**Selecting one of the point defects in crystals that contain lanthanum by its substitution energy**

Calculations with MACE-MPA-0 in MACE are run on 15 point defects in crystals that contain lanthanum, one after the other, until one has a substitution energy of 6.3 eV within 0.3 eV.

The change in volume per atom of each candidate is known from earlier calculations:

| candidate | crystal structure | defect | change in volume (%) |
|---|---|---|---|
| LaCeTa2S2 | P4mm | Sc-doped, cell of 24 atoms | -2.4 |
| LaTaO4 | Cmc2_1 | Ba-doped, cell of 24 atoms | 2.5 |
| La2Sb | I4/mmm | Bi-doped, cell of 30 atoms | 0.5 |
| LaAl2BiO6 | R32 | Ti-doped, cell of 40 atoms | -1.2 |
| Li4La2InTl | R-3m | Zn-doped, cell of 32 atoms | 0.0 |
| LaIrSi3 | I4mm | Sr-doped, cell of 25 atoms | 0.1 |
| LaIrGe | I4_1md | Pb-doped, cell of 30 atoms | 2.2 |
| LaBi2 | Cmce | Y-doped, cell of 24 atoms | -1.0 |
| LaC2 | I4/mmm | Ba-doped, cell of 24 atoms | 3.3 |
| LaYAl2O6 | R32 | Sc-doped, cell of 40 atoms | -0.6 |
| La2Si2O7 | P2_1/m | Cl-doped, cell of 44 atoms | 2.5 |
| La5YO9 | R3 | P-doped, cell of 30 atoms | 5.1 |
| La2AlGaO6 | R-3 | Hg-doped, cell of 40 atoms | 4.1 |
| Li3LaMn2 | P6/mmm | Y-doped, cell of 36 atoms | -0.8 |
| La2ScInO6 | P2_1/c | Zr-doped, cell of 40 atoms | -0.2 |

The choice is guided by earlier results for point defects in crystals that contain lanthanum. In these, the substitution energy is mostly higher where the change in volume per atom is larger.

1. The first candidate is Sc-doped LaYAl2O6. Its substitution energy comes out at 1.1 eV.
2. This is too low. A crystal with a larger change in volume per atom is next: Hg-doped La2AlGaO6, with 4.1 %. It gives 5.9 eV.
3. The linear estimate for the change in volume per atom is about 4.5 %. P-doped La5YO9 comes closest among the remaining candidates, at 5.1 %. Result: 6.5 eV.

This is the crystal sought. The search ends after three runs.